### A search of gold-doped crystals for a given change in volume per atom

Problem: find one of 10 gold-doped crystals with a change in volume per atom of 1.40 %, allowing 0.10 %. Calculations use PET-OMat-S in UPET, one candidate at a time.

Earlier calculations give the following values of distance to the site's neighbours for the candidates.

```
candidate,crystal structure,defect,mean distance to neighbours (Å)
GeNi2O4,spinel,"Au-doped, cell of 28 atoms",2.266
ZrCuSi2,P4/nmm,"Au-doped, cell of 32 atoms",2.605
TaCo4Mo,F-43m,"Au-doped, cell of 24 atoms",2.476
AlPt3,I4/mcm,"Au-doped, cell of 32 atoms",2.808
Ag,hcp,"Au-doped, cell of 36 atoms",2.935
CuSbS2,Pnma,"Au-doped, cell of 32 atoms",2.495
Al3CoNiPt,C2/m,"Au-doped, cell of 24 atoms",2.779
TiPtGe,half-Heusler,"Au-doped, cell of 24 atoms",2.642
Cr2CdS4,spinel,"Au-doped, cell of 28 atoms",2.470
Cu2AgPS4,Pmn2_1,"Au-doped, cell of 32 atoms",2.641
```

Earlier results for gold-doped crystals show that those with a larger distance to the site's neighbours mostly have a smaller change in volume per atom. This guides the choice of the next candidate.

The first candidate is Au-doped TaCo4Mo. Its change in volume per atom comes out as 2.99 %.

The result exceeds the target. We therefore choose Au-doped TiPtGe, whose distance to the site's neighbours is larger (2.642 Å), and obtain 0.60 %.

Drawing a straight line through the last two points gives a target distance to the site's neighbours of about 2.586 Å. The candidate closest to this is Au-doped ZrCuSi2, with 2.605 Å. It yields 1.35 %.

The condition is satisfied, and the search is complete after three runs.